Target minimum direct gap of AlB5N6 (P-62m) and the corresponding strain along [1-100] under uniaxial stress

A minimum direct gap of 4.355 eV, within 0.007 eV, was sought for AlB5N6 (P-62m) by varying the strain along [1-100] under uniaxial stress. All runs were performed with r2SCAN+D3(BJ) in VASP. Runs are restricted to the settings -1.5, 0, +1.5 and +3 %.

The search was begun at 0 %, where 4.468 eV was obtained. The result exceeds the target. Since one run cannot indicate the direction, a further run was made at +1.5 %, which yielded 4.408 eV. By a linear estimate, the target is reached at about +2.8 %. The run at the nearest setting, +3 %, yielded 4.353 eV. With this, the target was reached to within the tolerance after three runs in total.

In the following table, each run is listed in the order of its execution.

| strain (%) | minimum direct gap (eV) |
|---|---|
| 0 | 4.468 |
| 1.5 | 4.408 |
| 3 | 4.353 |